## Finding the biaxial strain in the (001) plane at which Al8CoNi7 (Pmmm) reaches a given in-plane stress

At what biaxial strain in the (001) plane does the in-plane stress of Al8CoNi7 (Pmmm) reach 0.929 GPa, to within 0.200 GPa? We answer this with calculations using MACE-MPA-0 in MACE 0.3.16. Runs are available only at -1, -0.5, +0.5 and +1 %, and no intermediate settings may be used.

A first calculation at +1 % yields 1.785 GPa.

So far the value is too high. Since more stretching needs more tensile stress, the next setting should lie on the side that corrects this, and we therefore try -0.5 %, which gives -0.849 GPa.

From a linear estimate through the last two runs, the target should lie near +0.51 %. The closest setting on offer is +0.5 %, which gives 0.884 GPa.

The result is within the tolerance of the target, so we stop here, having made three runs.